In this search, the setting that changes is the strain along [0001] under uniaxial stress, and the goal is a maximum zone-centre phonon frequency without LO shift of 506.9 cm⁻¹ for TaN (WC type), within 3.0 cm⁻¹. All runs use r2SCAN in the unnamed plane-wave code. The calculations can only be carried out at a fixed set of settings, namely 0, +1.2, +2.4 and +3.6 %.

The search opens at +3.6 %, with a result of 496.9 cm⁻¹. The first run already used a setting at one end of the available range, and its result came out too low. That leaves only settings on one side to try, so the next run uses +2.4 %. It gives 508.1 cm⁻¹. With this, the target of 506.9 cm⁻¹ is met within the tolerance, and no further runs are needed.